Which share of Mg replaced by Cd gives MgZnCu (Imma) a lattice parameter c of 7.1391 Å, within 0.0007 Å? Calculations with PET-OMat-S, carried out in UPET, settle this. The accessible settings are limited to 0, 8.33, 12.5 and 25 %.

At 0 %, the first calculation gives 7.1259 Å.

The first run used an extreme setting, and its value was too low. Only settings on one side therefore remain. The next run uses 8.33 %. It gives 7.1293 Å.

Drawing a straight line through the two latest points places the target near 32.3 %. The run is made at 25 %, the nearest available setting, and gives 7.1390 Å.

With this value the target is reached within the tolerance. The search is complete.

All runs discussed so far are collected in the following table, in the order of their execution.

```
share replaced (%),c (Å)
0,7.1259
8.33,7.1293
25,7.1390
```